**A target band gap among crystals that contain silver**

Among 10 crystals that contain silver, we look for one with a band gap of 1.29 eV, to within 0.05 eV. Each candidate is calculated in turn, with PBE in GPAW 26.7.0 with local orbitals. The crystal structures had been relaxed beforehand, using PBEsol.

For each candidate we already know the mean atomic mass, shown in the table below.

| candidate | mean atomic mass (u) |
|---|---|
| YTi2AgO6 (Pmn2_1) | 39 |
| AgSbF4 (Cmmm) | 51 |
| AgBiF4 (Cmmm) | 65 |
| AgAsF4 (Cmmm) | 43 |
| Na4Ag3AuTe2Se2 (Fmm2) | 85 |
| MgScAg2 (Heusler) | 71 |
| Co3Ag3Sn2 (Pmm2) | 92 |
| Y2Ti4AgAuO12 (Pm) | 43 |
| MgAg2SnS4 (I-4) | 61 |
| Na2AgAuTeSe (Pmm2) | 93 |

The choice is guided by earlier results for crystals that contain silver, in which those with a higher mean atomic mass mostly have a smaller band gap.

We begin with Y2Ti4AgAuO12, which gives 1.39 eV. Since the result is above the target, we pick AgSbF4, with a higher mean atomic mass of 51 u. Result: 1.27 eV. Close enough to 1.29 eV. This crystal is the one we were after.